# Selection of a crystal by in-plane Young's modulus among single layers that contain chlorine

To identify a crystal with an in-plane Young's modulus of 29.24 N/m (tolerance 0.90 N/m) among 10 single layers that contain chlorine, candidates were calculated sequentially with PET-OMat-S in UPET 0.3.1.

Values of mean nearest-neighbour distance for each candidate, from earlier calculations, are listed below.

```
candidate  mean nearest-neighbour distance (Å)
Ti2BrN2Cl                                 2.25
SnPbCl4                                   2.90
CdCl2                                     2.68
FeCl2                                     2.47
AsTeCl                                    2.76
MgZnCl4                                   2.50
TiCl2                                     2.49
YTeCl                                     2.90
InCl                                      2.85
BiTeCl                                    2.99
```

The selection uses a trend from earlier results for single layers that contain chlorine: where the mean nearest-neighbour distance is larger, the in-plane Young's modulus is mostly lower. The search starts with InCl, which gives 10.83 N/m. Below target. Next is CdCl2, with a smaller mean nearest-neighbour distance (2.68 Å). Result: 23.87 N/m. The result falls short of the target. The next candidate has a smaller mean nearest-neighbour distance: TiCl2 (2.49 Å), which gives 38.62 N/m. Too high. Moving to a larger mean nearest-neighbour distance, the next run is MgZnCl4 (mean nearest-neighbour distance 2.50 Å), with a result of 33.16 N/m. The search ends without a match. Based on the results so far and the selection rule, the wanted crystal should have a mean nearest-neighbour distance between 2.50 Å and 2.68 Å, but none of the remaining candidates falls in that range. The closest result was that of MgZnCl4, at 33.16 N/m.